We determine the share of Sn replaced by Pb at which the mean nearest-neighbour distance of CsSnI3 (cubic perovskite) reaches 3.395 Å to within 0.001 Å, using BLYP+D3 calculations in SIESTA. The settings considered here are limited to 0, 33.3, 66.7 and 100 %.

At 100 %, the first run returns 3.430 Å. With the extreme setting yielding an excessive value in the first run, the remaining candidates all lie on a single side. The subsequent calculation at 33.3 % returns 3.394 Å. The target is reproduced within the tolerance, and the search terminates at this point. Interpolation indicates that exactly 3.395 Å corresponds to roughly 35.2 %.